Which of the films that contain aluminium has the wanted ionisation energy

The task is to find, among 14 films that contain aluminium, a crystal with an ionisation energy of 5.74 eV, to within 0.04 eV. Each candidate is calculated separately with PBE in Quantum ESPRESSO.

For every candidate, the band gap is already known from earlier calculations. Here they are.

| candidate | crystal structure | film | band gap (eV) |
|---|---|---|---|
| AlInCu2O4(11-20) | P-3m1 | 7.8 Å | 0.3 |
| Ga3AlN4(11-20) | P3m1 | 8.0 Å | 1.8 |
| Al2GaB3P3N3(10-10) | P31m | 14.3 Å | 1.3 |
| AlP(11-20) | wurtzite | 11.7 Å | 1.9 |
| Al2PN(100) | P-4m2 | 12.4 Å | 0.7 |
| Al4GaSb5(11-20) | R3m | 8.8 Å | 0.8 |
| Li2AlGaO4(010) | C2/m | 7.2 Å | 2.6 |
| Al4GaP5(100) | I-4 | 17.4 Å | 0.9 |
| AlGaPN(11-20) | P3m1 | 7.1 Å | 1.1 |
| LiAlO2(11-20) | R-3m | 12.7 Å | 3.6 |
| AlIn4As2P3(11-20) | R3m | 6.3 Å | 0.7 |
| AlGaTlP3(010) | Imm2 | 4.0 Å | 1.4 |
| AlCuSe2(110) | I-42d | 6.0 Å | 0.8 |
| GaAlN2(11-20) | P3m1 | 9.5 Å | 2.2 |

We can make use of earlier results for films that contain aluminium. In those, the band gap and the ionisation energy mostly rise together, so a larger band gap points to a higher ionisation energy. The first candidate is AlInCu2O4(11-20), which gives 4.53 eV. The value is below the target. We therefore choose Li2AlGaO4(010), which has a larger band gap of 2.6 eV, and obtain 5.82 eV. From the last two points, a straight line gives a band gap of about 2.5 eV for the target. We pick GaAlN2(11-20), whose band gap of 2.2 eV is nearest, and obtain 5.80 eV. Drawing a straight line through the last two results, we expect the target near a band gap of 1.0 eV. The closest remaining candidate is Al4GaP5(100) at 0.9 eV, and it gives 5.58 eV. Following the straight line through the last two results leads to a band gap near 1.8 eV. The best match left is Ga3AlN4(11-20), at 1.8 eV. Its value is 5.73 eV. The result lies within the tolerance, so we have found the crystal we wanted after five runs.